The biaxial strain in the (100) plane at which CeRu2Si2 (I4/mmm) attains a volume per atom of 16.010 Å³, within 0.030 Å³, is sought through calculations with PBEsol in the unnamed plane-wave code. The computed data cover only the settings -3, -2, -1 and 0 %.

The search starts at 0 %, with 16.571 Å³. The result is too high, and because stretching a crystal usually gives it more volume, the correction points toward −2 %. The run there gives 16.215 Å³.

A linear estimate places the target at about −3.2 %. The run at the nearest setting, −3 %, yields 16.029 Å³. The search ends at −3 %, where the value of 16.029 Å³ meets the target.